With SevenNet-l3i5 in SevenNet 0.13.0, 14 crystals of space group P4mm are calculated one at a time until a maximum zone-centre phonon frequency without LO shift within 20.00 cm⁻¹ of 379.23 cm⁻¹ is found. Values of mean nearest-neighbour distance from earlier calculations are given for all candidates in the table below.

<table>
<tr><th>candidate</th><th>mean nearest-neighbour distance (Å)</th></tr>
<tr><td>Al3NiPtRh</td><td>2.5611</td></tr>
<tr><td>CrInFeCu</td><td>2.5504</td></tr>
<tr><td>Pd3IrSi4</td><td>2.4683</td></tr>
<tr><td>CaTaNO2</td><td>2.0534</td></tr>
<tr><td>HfSnPb2O6</td><td>2.1686</td></tr>
<tr><td>MnAlCoNi</td><td>2.4368</td></tr>
<tr><td>TiAlCuPt</td><td>2.6499</td></tr>
<tr><td>Sr2HfTiO6</td><td>2.1027</td></tr>
<tr><td>Mg2ZnCuO4</td><td>2.1175</td></tr>
<tr><td>Zr2V2SiGe</td><td>2.6346</td></tr>
<tr><td>SrTaNO2</td><td>2.1192</td></tr>
<tr><td>Sr2Li2SeSF2</td><td>2.5009</td></tr>
<tr><td>Ti3NbCN3</td><td>2.1192</td></tr>
<tr><td>BaTaNO2</td><td>2.1569</td></tr>
</table>

For crystals of space group P4mm, previous results show that the maximum zone-centre phonon frequency without LO shift is mostly lower where the mean nearest-neighbour distance is larger. The next candidate is chosen with this in mind.

SrTaNO2 is calculated first, giving a maximum zone-centre phonon frequency without LO shift of 697.51 cm⁻¹.

This is too high, so a crystal with a larger mean nearest-neighbour distance is taken next: Pd3IrSi4, with 2.4683 Å. It gives 384.48 cm⁻¹.

That identifies the crystal in question, and the search stops here.